### Finding the biaxial strain in the (100) plane that gives PdRuGe2 (Pmn2_1) a chosen strain normal to the plane

The aim is to find the biaxial strain in the (100) plane at which PdRuGe2 (Pmn2_1) has a strain normal to the plane of -1.0 %, within 0.2 %. Each run is a PBE calculation in SIESTA. The available settings are -1.5, -0.75, +0.75 and +1.5 %, and no others can be run.

At -1.5 %, the first value is 1.8 %. The current result is too high, and a crystal that is stretched in a plane usually gets thinner across it. The search therefore continues with +0.75 %, which gives -0.9 %. That meets the target within the tolerance, so the search finishes with two runs.